I ran PBE in VASP 6.6.1 to find the biaxial strain in the (010) plane at which ZrHf3N4 (C2/m) reaches a volume per atom of 11.539 Å³. The tolerance was 0.030 Å³. I can only run it at -3, -2, -1 and 0 %.

At -3 %, the first result is 11.346 Å³.

Right now the value is too low. Since stretching a crystal usually gives it more volume, I moved to -1 %. The value there is 11.631 Å³.

A straight line through the last two runs reaches the target at about -1.6 %. The nearest available setting is -2 %, which gives 11.487 Å³.

So there is no setting that works. 11.539 Å³ lies between what -2 % and -1 % give, and they are adjacent. Both results are outside the tolerance. Of the two, -2 % is closer at 11.487 Å³. A straight-line estimate gives about -1.6 % for the target.